Calculations with PET-OMAD-S in UPET 0.3.1 are made for one candidate after another, to find which of 13 crystals of space group P2_13 has a maximum zone-centre phonon frequency without LO shift of 292.36 cm⁻¹ within 10.00 cm⁻¹.

From earlier calculations, the candidates have the following values of mean nearest-neighbour distance.

```
candidate	mean nearest-neighbour distance (Å)
PdSbS	2.51
AlAg	2.64
TcSi	2.38
PdBiSe	2.64
PdAsS	2.36
PdSi	2.56
SnSO	2.29
PdAsSe	2.47
CoAsS	2.27
NiAsSe	2.40
HfSO	2.23
ReSi	2.39
ZrSO	2.24
```

Among crystals of space group P2_13, a larger mean nearest-neighbour distance has in earlier results mostly gone with a lower maximum zone-centre phonon frequency without LO shift. The search makes use of this.

The first candidate is ReSi, whose maximum zone-centre phonon frequency without LO shift comes out as 445.62 cm⁻¹.

Since the result is too high, PdSi is chosen next for its larger mean nearest-neighbour distance of 2.56 Å. The result is 292.99 cm⁻¹.

This lies within the tolerance of the target, and the crystal is the one looked for. The search ends after two runs.